Task: find the pressure at which the lattice parameter a of SiGeC (Ima2) reaches 2.598 Å, within 0.001 Å. Calculations use PBEsol in SIESTA 5.4.2. We can run at 0, 3, 6 and 9 GPa and at no other setting.

The first run is at 3 GPa. It gives 2.593 Å. Current result: too low. From physics, pressure usually shortens the lattice parameters. So the search moves to 0 GPa. Result: 2.598 Å. The result is close enough to 2.598 Å. The search ends here, after two runs.